Among 10 crystals that contain tellurium, which one reaches an effective electron mass of 1.16 mₑ within 0.04 mₑ? The effective electron mass is calculated for a single candidate at a time, using PBE in GPAW. The geometries were not relaxed in this step, but earlier with PBEsol. Earlier calculations provide the band gap of every candidate. We collect them in the following table.

```
candidate       structure  band gap (eV)
TeO2             P4_12_12            2.8
AlGa3Ag4Te4Se4         C2            0.5
Zn4TeSeS2            Pmm2            1.2
Al2Ga2CdHgTe8          C2            1.3
K2TeO3                P-3            3.5
MoTe3O12            Im-3m            0.4
Zn6Cd2TeSeS6           Pm            0.7
Y3CuTeSeS3            P-6            1.7
Mg6TeSeS4              P3            2.8
KNaTeO3                P3            3.5
```

Among crystals that contain tellurium, a larger band gap has mostly gone together with a larger effective electron mass in earlier results. This helps us decide which candidate to try.

We start with MoTe3O12, which gives 0.31 mₑ.

The result is below the target, so we pick a crystal with a larger band gap. TeO2, at 2.8 eV, gives 0.80 mₑ.

The value is too low. K2TeO3 has a larger band gap, namely 3.5 eV, so it comes next, giving 1.17 mₑ.

This crystal meets the target of 1.16 mₑ within the tolerance, which ends the search after three runs.